**Searching crystals of three elements for a target effective hole mass**

Which of 10 crystals of three elements has an effective hole mass of 0.36 mₑ, within 0.08 mₑ? Candidates are calculated one at a time with PBEsol using SIESTA. Geometries were taken from a PBE relaxation done beforehand. Previously calculated values of the band gap are shown below. Each row is one candidate.

<table>
<tr><th>candidate</th><th>structure</th><th>band gap (eV)</th></tr>
<tr><td>Hf3SnO8</td><td>Pmm2</td><td>2.5</td></tr>
<tr><td>Al3BP4</td><td>Cm</td><td>0.8</td></tr>
<tr><td>AlGa3O6</td><td>Cm</td><td>2.3</td></tr>
<tr><td>Sc2AlN3</td><td>C2/m</td><td>0.4</td></tr>
<tr><td>Ga5As4P</td><td>I-4m2</td><td>0.4</td></tr>
<tr><td>Lu4S5O</td><td>Cm</td><td>1.7</td></tr>
<tr><td>AlGa4P5</td><td>I-4</td><td>1.6</td></tr>
<tr><td>KAsO2</td><td>R-3m</td><td>0.4</td></tr>
<tr><td>Zn5CdO6</td><td>Pmm2</td><td>0.4</td></tr>
<tr><td>ZrSiC2</td><td>P3m1</td><td>0.4</td></tr>
</table>

Candidates are chosen with one trend in mind. In earlier results for crystals of three elements, those with a larger band gap mostly show a larger effective hole mass.

First, Ga5As4P is calculated. It gives 0.07 mₑ. This lies below the target. Next is Al3BP4, whose band gap is larger, at 0.8 eV. Its result is 0.40 mₑ. This crystal meets the target. No further candidates were checked.